At which share of Se replaced by S does the lattice parameter c of SbSeI (Pnma) reach 10.5027 Å, within 0.0100 Å? You answer this with PET-MAD-S 1.6+D3(BJ) calculations in UPET. For this task, you pick your runs from 0, 25, 50, 75 and 100 % and from nothing else.

Run one uses 50 % and returns 10.4263 Å.

The result falls short of the target. A second run at 75 % shows the direction and gives 10.3545 Å.

The last two runs, joined by a straight line, suggest about 23 %. The closest available choice is 25 %, and it yields 10.4971 Å.

This lies within the tolerance, so the search stops.